This search uses r2SCAN in VASP 6.6.1 to find out at which strain along [0001] under uniaxial stress the uniaxial stress of ScAl3C3 (P6_3/mmc) comes to −3.2 GPa, within 0.3 GPa. For this, the options are -1, -0.5, +0.5 and +1 %, with nothing outside that list.

We start at −0.5 %, which gives −1.6 GPa. −1 % comes next, because the value is too high and more stretching needs more tensile stress. This run gives −3.3 GPa.

Close enough to −3.2 GPa, so no further runs are needed. By interpolation, the setting for exactly −3.2 GPa would be about −0.971 %.